# Search among crystals that contain aluminium for a prescribed elastic constant C13

Among 12 crystals that contain aluminium, one with an elastic constant C13 of 33 GPa, within 4 GPa, is sought. The elastic constant C13 is calculated for one candidate at a time at the PBE+D3(BJ) level with CP2K.

The following table lists the candidates together with their mean nearest-neighbour distance, taken from earlier calculations.

| candidate | mean nearest-neighbour distance (Å) |
|---|---|
| AlInP2 (P-4m2) | 2.4205 |
| AlInAs2 (P-4m2) | 2.5157 |
| AlGaIn2Sb4 (R3m) | 2.7253 |
| InAlN2 (P-4m2) | 1.9817 |
| InAlSb2 (R3m) | 2.7090 |
| GaAlN2 (P-4m2) | 1.9099 |
| Al4As3P (P-4m2) | 2.4253 |
| Al2GaSb3 (I-4m2) | 2.6647 |
| Al5Sb3As2 (I-4m2) | 2.5610 |
| LiAlS2 (R3m) | 2.2210 |
| Al3As2N (I-4m2) | 2.2127 |
| LiAlSe2 (R3m) | 2.3571 |

The choice of candidates is guided by earlier results for crystals that contain aluminium, in which those with a larger mean nearest-neighbour distance mostly show a lower elastic constant C13.

The search begins with LiAlSe2, for which an elastic constant C13 of 21 GPa is calculated. The value falls short of the target, so a candidate with a smaller mean nearest-neighbour distance is chosen. For LiAlS2 (2.2210 Å), 24 GPa is obtained. As the result is too low, Al3As2N is calculated next, its mean nearest-neighbour distance of 2.2127 Å being smaller. It yields 70 GPa. The wanted crystal could not be located among the candidates examined. It is inferred from the results and the governing rule that its mean nearest-neighbour distance lies between 2.2127 Å and 2.2210 Å, a range in which no untried candidate is found. Across the three runs performed, the closest value, 24 GPa, was computed for LiAlS2.